**A target band gap among crystals of space group C2/m**

Using the unnamed code and r2SCAN+D3(BJ), the band gap of 11 crystals of space group C2/m is calculated one candidate at a time until a value of 3.08 eV within 0.10 eV is found. Structural relaxation had been carried out separately, with r2SCAN, prior to these calculations. For every candidate, the mean atomic mass is available in advance, as listed here.

| candidate | mean atomic mass (u) |
|---|---|
| YSc2In2N5 | 47.8 |
| ZrTi2TaN4 | 53.0 |
| Al2Ga2SnO8 | 33.9 |
| Nb2O5 | 38.0 |
| Ta2Nb3As5 | 101.5 |
| SnO2 | 50.2 |
| Ga2O3 | 37.5 |
| LaMg2TaO6 | 46.4 |
| ZrHfGe2O8 | 45.2 |
| ZrHfTi2O8 | 41.1 |
| TaGaO4 | 52.4 |

Among crystals of space group C2/m, a higher mean atomic mass has mostly gone with a smaller band gap in earlier results. The choice of candidate is guided by this.

A value of 0.00 eV is calculated for the first candidate, Ta2Nb3As5. As the last value lies below the target, ZrTi2TaN4, with a lower mean atomic mass of 53.0 u, follows. It yields 0.00 eV. A lower mean atomic mass is sought because the last value is too low. The candidate Al2Ga2SnO8 (33.9 u) is taken and gives 3.72 eV. A linear estimate from the last two results places the target at a mean atomic mass near 37.2 u. The closest remaining candidate is Ga2O3, at 37.5 u, which yields 3.02 eV. This result is close enough to 3.08 eV, and the crystal is taken as the one sought. In total, four runs were made.